# The effective electron mass of crystals that contain antimony and the closest match to a target

Among 9 crystals that contain antimony, which one reaches an effective electron mass of 0.040 mₑ within 0.010 mₑ? PBEsol calculations in SIESTA test one candidate at a time. Earlier calculations give the minimum direct gap of each candidate:

| candidate | minimum direct gap (eV) |
|---|---|
| AlGa3Sb4 (Pmm2) | 0.387 |
| RbMnSb (P4/nmm) | 0.814 |
| B5SbAs4 (R3m) | 1.797 |
| AlIn4SbP4 (I-4) | 0.918 |
| AlGa2SbAs2 (I-4m2) | 0.369 |
| LiSbO3 (R-3) | 2.600 |
| Al2Ga4SbP5 (Pm) | 0.582 |
| Al2SbAs (P3m1) | 0.376 |
| ScSbO4 (Cmmm) | 1.059 |

Among crystals that contain antimony, a larger minimum direct gap has mostly gone with a larger effective electron mass in earlier results, and the search uses this as a guide.

The search starts with AlIn4SbP4, which gives 0.071 mₑ.

Since the value lies above the target, RbMnSb is chosen next for its smaller minimum direct gap of 0.814 eV. It yields 1.304 mₑ.

This goes against the rule of thumb: the value for RbMnSb lies further from the target. Other factors besides the minimum direct gap play a part. Since the value lies above the target, AlGa2SbAs2 is chosen next for its smaller minimum direct gap of 0.369 eV. It yields 0.038 mₑ.

Its result meets the target of 0.040 mₑ within the tolerance, and the search among the crystals ends.